# The mean nearest-neighbour distance of W4SeS7 (P3m1) as a function of biaxial strain in the (0001) plane

The question is at which biaxial strain in the (0001) plane the mean nearest-neighbour distance of W4SeS7 (P3m1) reaches 2.4233 Å, within 0.0008 Å. Calculations with PBE+D3(BJ) in the unnamed code answer it. Calculations are available only at 0, +0.8, +1.6 and +2.4 %, so the answer must be chosen from these settings.

At 0 %, the starting point, the result is 2.4185 Å. The value so far is too low. Since stretching a crystal usually moves its atoms apart, the next run uses +1.6 %, which gives 2.4291 Å. From a linear estimate based on the last two runs, the target should lie near +0.72 %. The run at +0.8 %, the nearest available setting, gives 2.4237 Å. The result is within the tolerance, which ends the search after three runs.